### Searching crystals that contain titanium for a target mean nearest-neighbour distance

The aim was to identify which of 14 crystals that contain titanium had a mean nearest-neighbour distance of 2.77 Å within 0.03 Å. Candidates were calculated one after the other with PBE in GPAW. For all candidates, the mean atomic mass was available beforehand and is listed below.

\begin{tabular}{lr}
\hline
candidate & mean atomic mass (u) \\
\hline
Ti2TaVSi4 (Pmm2) & 55.0 \\
Ca2TiSnO6 (P4/mmm) & 34.3 \\
Ti2VWO8 (C2/m) & 38.2 \\
TiGeO3 (cubic perovskite) & 33.7 \\
TiTaCu2 (P-6m2) & 89.0 \\
Ti3Nb (I4/mmm) & 59.1 \\
TiSnAs2Te2 (Imm2) & 95.3 \\
ZrTi2Nb2N5 (Cm) & 44.3 \\
Ti2PI (P-6m2) & 63.4 \\
HfTi2MoC4 (P2/m) & 52.3 \\
Zr2HfTiSe8 (I-42m) & 86.7 \\
Ti3Mn3Sn2 (P-6m2) & 68.2 \\
Ti2GeC (P6\_3/mmc) & 45.1 \\
HfTiMo2O8 (Pmmm) & 45.5 \\
\hline
\end{tabular}

Earlier results for crystals that contain titanium showed that those with a higher mean atomic mass mostly had a larger mean nearest-neighbour distance. This trend guided the choice of candidates.

The calculation for TiGeO3, the first candidate, yielded 2.10 Å. Since the value fell short of the target, the next candidate was chosen with a higher mean atomic mass. The calculation for Ti3Mn3Sn2 (68.2 u) yielded 2.70 Å. The result fell short of the target, so a candidate with a higher mean atomic mass was calculated next. For Zr2HfTiSe8, with 86.7 u, the result was 2.58 Å. The result for Zr2HfTiSe8 moved away from the target, contrary to the rule of thumb, so the mean atomic mass did not determine the outcome alone. The search continued. Since the value fell short of the target, the next candidate was chosen with a higher mean atomic mass. The calculation for TiSnAs2Te2 (95.3 u) yielded 2.82 Å. A linear estimate from the last two results indicated a mean atomic mass of about 93.5 u. The nearest remaining candidate, TiTaCu2 (89.0 u), yielded 2.77 Å. The search among crystals ended here, as this candidate matched the target within the tolerance.